**Selecting a crystal from films that contain sulfur by its electron affinity**

The electron affinity of 8 films that contain sulfur is to be calculated with PBE+D3 in VASP 6.6.1, one candidate at a time, until one meets 4.8 eV within 0.1 eV. The calculations start from structures that had already been relaxed with PBEsol. Values of the band gap from earlier calculations are available for all candidates and appear in the table that follows.

```
candidate,crystal structure,film,band gap (eV)
AlAgS2(11-20),P3m1,15.7 Å,1.61
Cd2HgSeS2(11-20),P3m1,8.4 Å,1.26
Zn2CdHgS4(010),Cm,7.9 Å,1.85
AlInS3(11-20),R3c,12.6 Å,1.10
SnS2(001),Fd-3m,7.8 Å,1.08
Cd5TeSe2S2(100),I-4m2,8.6 Å,1.13
CdSO4(100),Pmn2_1,13.0 Å,3.03
ZnS(10-10),wurtzite,9.8 Å,2.37
```

For films that contain sulfur, earlier results indicate that the electron affinity is mostly smaller where the band gap is larger, and the search made use of this.

1. Starting with Cd2HgSeS2(11-20), the calculated electron affinity is 4.4 eV.
2. With the result too low, the search moves to SnS2(001), whose band gap of 1.08 eV is smaller, and obtains 4.9 eV.

This is the crystal that was sought, and the search ends here.